The task is to find, among 10 crystals that contain zinc, a crystal whose elastic constant C13 is 39 GPa, within 2 GPa. Each candidate is calculated in turn with MACE-MPA-0 as implemented in MACE.

Values of the volume per atom are already available for all candidates from earlier calculations and are summarized in the following table.

| candidate | volume per atom (Å³) |
|---|---|
| CaZn10Cd (P6/mmm) | 17.403 |
| CaZn5O6 (P3m1) | 13.292 |
| Ba3Zn3As2TeO14 (P321) | 15.701 |
| ZnSnAsP (R3m) | 24.909 |
| MgZn2S3 (P3m1) | 21.232 |
| Mg4Zn3O7 (R-3m) | 9.871 |
| MgZn2P2 (P-3m1) | 17.901 |
| ZnCdHgSe3 (P3m1) | 28.227 |
| ZnSiN2 (R-3m) | 8.909 |
| Zn3Se2S (I-4m2) | 22.529 |

In crystals that contain zinc, as earlier results show, those with a larger volume per atom mostly have a lower elastic constant C13. The search is directed accordingly.

For ZnCdHgSe3, the first candidate, the elastic constant C13 comes out as 29 GPa. The result lies below the target. Moving to a smaller volume per atom, we calculate ZnSnAsP (volume per atom 24.909 Å³) and find 23 GPa. Against the expected trend, ZnSnAsP moves the result away from the target, which shows that the volume per atom is not all that counts. We continue the search. Since the result is too low, the next candidate should have a smaller volume per atom. We choose MgZn2S3, with 21.232 Å³, and obtain 39 GPa. This value agrees with the target of 39 GPa within the tolerance, so this crystal is the one looked for.